# Choosing the share of Te replaced by I that gives PdTeSe (P3m1) a wanted lattice parameter a

The question is at which share of Te replaced by I the lattice parameter a of PdTeSe (P3m1) reaches 3.938 Å, within 0.001 Å. Calculations with PBEsol in SIESTA 5.4.2 answer it. The available settings are limited to 0, 11.11, 16.67 and 25 %.

The first setting tried is 0 %. The calculation gives 3.923 Å.
The first run was made at a setting at one end of the range, and its value was too low, so only settings on one side remain. The next run therefore uses 11.11 %, which gives 3.931 Å.
The last step moved toward the target but fell short. So the next setting is 16.67 %, further along. The result is 3.936 Å.
The last step helped but did not go far enough. The next run, at 25 %, goes further. It gives 3.938 Å.
This value is close enough to 3.938 Å. The search ends after four runs.

The runs described above are summarized in the next table. Their order is the order in which they were made.

```
share replaced (%)  a (Å)
0                   3.923
11.11               3.931
16.67               3.936
25                  3.938
```